The density of ZrHfO4 (P-4m2) depends on the pressure. The aim is a value of 8.465 g/cm³, within 0.020 g/cm³. The runs use vdW-DF3-opt2 in Quantum ESPRESSO. Calculations are available only at 0, 2.5, 5 and 10 GPa.

Run 1 is at 2.5 GPa and gives 8.369 g/cm³.
A result that is too low calls for a change of setting. The change is chosen because pressure raises the density. 10 GPa is taken next. It yields 8.663 g/cm³.
The last two runs define a straight line. It meets the target at about 4.9 GPa. The next run is at 5 GPa, the nearest available setting, and gives 8.472 g/cm³.
This value is close enough to the target. The search is complete.